The task is to find the share of Zn replaced by Be at which Mg3Zn3Cd2S8 (Cmm2) has a lattice parameter c of 11.065 Å, within 0.006 Å. The calculations are carried out with PET-OMat-S in UPET. The runs are restricted to 0, 33.3, 66.7 and 100 %, and no other settings can be used.

The first calculation is made at 66.7 % and gives 11.084 Å.

That value is too high, but a single run does not show in which direction to move. A second run at 100 % gives 11.068 Å.

That is within the tolerance, so the search finishes after two runs.